Calculations with PBE0 in VASP 6.6.1 are used to find, among 13 crystals of 5 elements, a crystal whose band gap equals 3.0 eV to within 0.2 eV. Only one candidate is calculated at a time. The crystal structures were relaxed beforehand with PBE. Known values of the mean atomic mass are collected for every candidate in the table below.

```
candidate             mean atomic mass (u)
LiTiSnSbO6 (R3)                      39.13
Li2Ga2SiGe3O12 (P1)                  29.56
Li2Sc2SiGe3O12 (P1)                  27.09
ScAlGa4In2O12 (P1)                   38.62
Y2Sc2AlInN6 (C2)                     41.13
TaCu2AgTe2S2 (P2)                    91.90
LiZrTiBiO6 (Cm)                      45.10
SrNbCrPbO6 (F-43m)                   53.57
NaZrTiBiO6 (Cm)                      46.71
Hf2PdPtSiGe (Pmm2)                  126.53
MgCdHg2Te3S (Pm)                    119.09
BaSrLi2B6S12 (P1)                    31.29
Cs2ZnCdBr3Cl3 (P3m1)                 78.97
```

Among crystals of 5 elements, earlier results indicate that the band gap is mostly smaller where the mean atomic mass is higher. This trend was used in selecting candidates.

The calculation for Hf2PdPtSiGe, chosen as the first candidate, gives 1.6 eV. This result is too low, so a crystal with a lower mean atomic mass is taken next: TaCu2AgTe2S2, with a mean atomic mass of 91.90 u. It gives 2.8 eV. This crystal is thus the one sought, and no further candidates were calculated. In total, two runs were made.